For CoNi2Si6 (P-3m1), the density should reach 4.899 g/cm³, give or take 0.020 g/cm³. The setting varied is the biaxial strain in the (0001) plane, and each run uses PBE in CP2K 2026.2. Runs are available only at the following settings: -4.5, -3, -1.5 and 0 %.

The first calculation is done at 0 % and comes out at 4.856 g/cm³.

Going to -1.5 % is the natural next step, because the value is too low and stretching a crystal usually lowers its density. The run at -1.5 % gives 4.951 g/cm³.

Here the search runs out of settings. The result for -1.5 % and the result for 0 % sit on either side of 4.899 g/cm³, but neither is within the tolerance. Of the two, 0 % comes closest with 4.856 g/cm³. Joining the two results with a straight line reaches 4.899 g/cm³ near -0.7 %.